## Band gap of CdSe (wurtzite) as a function of thickness of a film with (10-10) faces

We look for the thickness of a film with (10-10) faces at which CdSe (wurtzite) has a band gap of 1.739 eV. A deviation of up to 0.030 eV is accepted. Each run is an r2SCAN calculation with the unnamed code. The list of possible settings is fixed: 3.8, 7.6, 11.4 and 15.2 Å. Runs at other settings are not possible.

Run 1 is at 11.4 Å and gives 1.568 eV. Too low so far. We do not yet know which way to move, so we test 15.2 Å. This gives 1.454 eV.

We moved in the wrong direction. So we switch to the other side and try 3.8 Å. The result is 2.125 eV. The target lies between the results at 3.8 Å and 11.4 Å. So the next run is at 7.6 Å, between them. It gives 1.741 eV. Result: 7.6 Å gives 1.741 eV, which meets the target.

Here is the full list of runs. The order is the order in which they were made.

```
thickness (Å)  band gap (eV)
11.4                   1.568
15.2                   1.454
3.8                    2.125
7.6                    1.741
```